Biaxial strain in the (100) plane and the band gap of RuAs2 (Pnnm)

Calculations with GLLB-SC in GPAW show at which biaxial strain in the (100) plane the band gap of RuAs2 (Pnnm) comes to 0.30 eV, within 0.01 eV. The crystal structures had been relaxed with PBEsol before these calculations. The available settings are -2.25, -1.5, -0.75 and 0 %. No others can be used.

We start at 0 %. The result is 0.61 eV. The search started from an extreme setting. That run gave a value that was too high. All remaining settings therefore lie on one side. The next choice was -0.75 %, which gave 0.51 eV. A linear estimate from the last two runs points to about -2.33 %. We run the closest setting, -2.25 %, and get 0.31 eV. The value falls within the tolerance. The search took three runs in all.